Using CP2K 2026.2 at the LDA level, we searched for the pressure giving Ga2Ge2O5 (P-3m1) a lattice parameter a of 3.0602 Å, within 0.0005 Å. Only 0, 0.5, 1 and 1.5 GPa can be used as settings for the runs.

We started at 1.5 GPa, which gives 3.0512 Å. Because pressure usually shortens the lattice parameters, a result that is too low calls for a move towards 1 GPa. That run gives 3.0540 Å.

The last two points, joined by a straight line, meet the target at about −0.11 GPa. We used 0 GPa, the nearest setting, which gives 3.0603 Å. That is within the tolerance of the target, so the search stops here.

For reference, the table below gives every run in the order it was made.

| pressure (GPa) | a (Å) |
|---|---|
| 1.5 | 3.0512 |
| 1 | 3.0540 |
| 0 | 3.0603 |